## Which share of Si replaced by Sn brings the density of Si3Ge3N8 (Pm) to its target value

For Si3Ge3N8 (Pm) we set out to find the share of Si replaced by Sn at which its density reaches 4.64 g/cm³, within 0.10 g/cm³, by calculation with PBEsol in VASP 6.6.1. The calculations could only be carried out at 0, 33.3, 66.7 and 100 %, so the answer has to be read from these settings.

A first run at 33.3 % yielded 4.88 g/cm³. The result lay too high. To learn which way to move, we ran a second calculation at 100 %, giving 5.67 g/cm³. From a linear estimate based on the last two runs we expected the target at about 13 %, so we ran at 0 %, the closest setting available, and obtained 4.32 g/cm³. The search ended without a setting that meets the tolerance. The target of 4.64 g/cm³ lies between the results for the neighbouring settings 0 % and 33.3 %, but neither comes close enough, and the nearer of the two is 33.3 % with 4.88 g/cm³. A straight line between the two results reaches the target at about 19 %.